### Locating the thickness of a hydrogen-capped film with (110) faces at which SiC (zinc blende) attains a prescribed electron affinity

This section follows a search for the thickness of a hydrogen-capped film with (110) faces that gives SiC (zinc blende) an electron affinity of 3.48 eV, within 0.04 eV, the electron affinity being calculated with PBEsol in GPAW 26.7.0. Before these calculations were made, the structures had been relaxed with a different method, PBE. The search is confined to the settings 4.6, 7.7, 10.8 and 13.9 Å, since these are the only ones at which a run can be made.

At 4.6 Å, the starting point, the result is 2.65 eV.

The search began at an end of the available settings, where the result proved too low. With every remaining option on the opposite side, the natural next step was 7.7 Å, and it produced 3.15 eV.

This is closer, though not yet close enough, so we continue in the same direction to 10.8 Å, where the result is 3.37 eV.

The direction was right but the step too small, so the next run is made further on, at 13.9 Å, and gives 3.49 eV.

The result falls within the tolerance of the target, and the search is complete after four runs.